Crystals that contain lead and their minimum direct gaps: finding a match

We have 13 crystals that contain lead and want one whose minimum direct gap is 0.461 eV, plus or minus 0.050 eV. One candidate at a time, we calculate it with WC in SIESTA 5.4.2. The table below lists the volume per atom for every candidate, taken from earlier calculations.

| candidate | structure | volume per atom (Å³) |
|---|---|---|
| Li8PbO6 | R-3 | 9.52 |
| Ca2TiPbO6 | Fm-3m | 13.10 |
| SiPb2O4 | I4/mmm | 12.85 |
| Ba2HfPbO6 | P4/mmm | 15.14 |
| HfTiPb2O6 | P4/mmm | 13.12 |
| Ba2TiPbO6 | Fm-3m | 14.15 |
| SnPbO3 | cubic perovskite | 13.83 |
| SnPb5Te6 | C2/m | 33.45 |
| Ba3Ti2PbO9 | Cmmm | 13.66 |
| ZrTiPb2O6 | I4mm | 13.31 |
| ZnPbSeS | P3m1 | 28.12 |
| MgPbS2 | R3m | 28.47 |
| TiSnPb2O6 | P4/mmm | 13.02 |

Among crystals that contain lead, a larger volume per atom has mostly gone with a smaller minimum direct gap in earlier results, so we can use the volume per atom as a guide. The first candidate is HfTiPb2O6, which gives 1.654 eV. We're over the target, so the next candidate should have a larger volume per atom. MgPbS2 has 28.47 Å³, and it comes out at 1.717 eV. Against what the rule of thumb suggests, MgPbS2 takes us further from the target, which shows the volume per atom isn't the whole story. Since that's too high, we look for a larger volume per atom. For SnPb5Te6 the volume per atom is 33.45 Å³, and the result is 0.467 eV. This result falls within the tolerance, which makes this crystal the one being looked for.